The task is to find, among 14 crystals of space group Pmm2, a crystal with a band gap of 1.082 eV, to within 0.200 eV. Each candidate is calculated separately with HSE06 in VASP. These calculations start from structures relaxed with r2SCAN.

Below, the candidates are listed with their known mean atomic mass.

<table>
<tr><th>candidate</th><th>mean atomic mass (u)</th></tr>
<tr><td>ZrTiSn2O6</td><td>47</td></tr>
<tr><td>In4BiSbP2</td><td>106</td></tr>
<tr><td>TaPb2BiO6</td><td>90</td></tr>
<tr><td>ZnCdHg2Te4</td><td>136</td></tr>
<tr><td>TlMo2BiO6</td><td>70</td></tr>
<tr><td>AlIn3SbP3</td><td>73</td></tr>
<tr><td>LiTi2AlO6</td><td>23</td></tr>
<tr><td>In6Sb5P</td><td>111</td></tr>
<tr><td>Sr2ZrTiO6</td><td>41</td></tr>
<tr><td>Al3InAsP3</td><td>45</td></tr>
<tr><td>ZrTiPb2O6</td><td>65</td></tr>
<tr><td>ZrTiGe2O6</td><td>38</td></tr>
<tr><td>AlIn2BAs4</td><td>71</td></tr>
<tr><td>Mo2AsP</td><td>74</td></tr>
</table>

Earlier results for crystals of space group Pmm2 suggest a rule. Those with a higher mean atomic mass mostly show a smaller band gap, and this steers the choice.

First we calculate ZrTiSn2O6: the band gap is 2.333 eV.

The result exceeds the target. We pick a crystal with a higher mean atomic mass, AlIn3SbP3 at 73 u, and obtain 1.025 eV.

The search ends with this crystal, which meets the target after two runs.